### Tuning the volume per atom of PtS (P4_2/mmc) by biaxial strain in the (001) plane

The aim here is to find the biaxial strain in the (001) plane at which the volume per atom of PtS (P4_2/mmc) reaches 18.7 Å³, within 0.1 Å³. The calculations use optB88-vdW in SIESTA. Calculations were possible only at -2, -1, 0, +1 and +2 %.

The search begins at 0 %, with a result of 19.2 Å³.

The value so far is too high. Since stretching a crystal usually gives it more volume, the next setting should lie on the side that corrects this, so we try -1 %, which gives 19.0 Å³.

From the last two runs, a linear estimate gives about -2.5 %. We take the nearest available setting, -2 %, and obtain 18.7 Å³.

Since the result now agrees with the target within the tolerance, no further runs are needed.

For reference, every run from this section is collected in the following table, in the order it was carried out.

| strain (%) | volume per atom (Å³) |
|---|---|
| 0 | 19.2 |
| -1 | 19.0 |
| -2 | 18.7 |